### Finding a crystal with a given ionisation energy among sheets that contain magnesium

This record follows a search through 10 sheets that contain magnesium for an ionisation energy of 7.06 eV, within 0.07 eV. Each candidate is calculated in turn with PBE+D3(BJ), using GPAW 26.7.0. We already have the mean nearest-neighbour distance of every candidate from earlier calculations. These values are:

| candidate | form | mean nearest-neighbour distance (Å) |
|---|---|---|
| MgI2 | 3 layers | 2.914 |
| Mg2ZnCl6 | single layer | 2.487 |
| CaMgCl4 | 2 layers | 2.554 |
| MgZnCl4 | single layer | 2.480 |
| MgCl2 | 4 layers | 2.502 |
| MgCdBr2Cl2 | single layer | 2.600 |
| CaMg2I6 | single layer | 2.949 |
| CaMg2Cl6 | single layer | 2.531 |
| MgBr2 | single layer | 2.677 |
| MgCdCl4 | single layer | 2.540 |

Earlier results for sheets that contain magnesium show that those with a larger mean nearest-neighbour distance mostly have a lower ionisation energy. This guides the choice of the next candidate.

We start with MgCdCl4. Its ionisation energy is 7.96 eV. The result lies above the target, so the search moves to a larger mean nearest-neighbour distance. MgBr2, at 2.677 Å, gives 7.33 eV. Since the result exceeds the target, the next choice is MgI2, whose mean nearest-neighbour distance of 2.914 Å is larger. It yields 6.33 eV. The search ends here without a match. Judging by the results so far and the rule that guided the search, the crystal we are looking for should have a mean nearest-neighbour distance between 2.677 Å and 2.914 Å, but none of the candidates not yet computed falls in that range. The closest result came from MgBr2, at 7.33 eV.